This search looks for the pressure giving ZnO (zinc blende) a volume per atom of 11.205 Å³, with a tolerance of 0.030 Å³. Each run is a Tersoff calculation in LAMMPS. We can run at 0, 2, 4 and 8 GPa and at no other settings.

The first run, at 0 GPa, gives 11.792 Å³. Current result too high. Physically, pressure lowers the volume per atom. That points towards 2 GPa, which returns 11.636 Å³. On a straight line through the last two results, the target would lie at about 7.5 GPa. The nearest setting to hand is 8 GPa. It gives 11.224 Å³. This meets the target of 11.205 Å³ to within the tolerance, and the search ends.